Shear modulus of crystals of space group Pmmm that contain silicon: selection of a candidate

The question is which of 12 crystals of space group Pmmm that contain silicon has a shear modulus within 1 GPa of 54 GPa. PET-OMAD-S calculations in UPET 0.3.1 are done for one candidate at a time.

For each candidate, the formation energy is already known from earlier calculations and is shown in the table.

| candidate | formation energy (eV/atom) |
|---|---|
| ZrTiSiGe | −0.58 |
| Ta4Si3Ge | −0.25 |
| Ti3NbSi2Ge2 | −0.51 |
| V4Si3Ge | −0.33 |
| Ti3VSi4 | −0.55 |
| ZrTaSi2 | −0.43 |
| HfWSiC | 0.29 |
| ZrVPd2Si4 | −0.58 |
| Hf2SiGe | −0.53 |
| ZrVSi2 | −0.41 |
| Pt10Si2SnPb | −0.47 |
| Ta2SiGe | −0.20 |

The choice was guided by earlier results for crystals of space group Pmmm that contain silicon, in which a higher formation energy mostly comes with a higher shear modulus. For the first candidate, HfWSiC, the result is 86 GPa. The value exceeds the target. Next is Ta4Si3Ge, whose formation energy is lower, at −0.25 eV/atom. The result is 68 GPa. The result is too high, so a crystal with a lower formation energy is chosen next: Pt10Si2SnPb, with −0.47 eV/atom. It gives 59 GPa. Since the value is too high, the next candidate should have a lower formation energy. Ti3VSi4 (−0.55 eV/atom) is chosen and gives 53 GPa. This crystal is therefore the one that was looked for.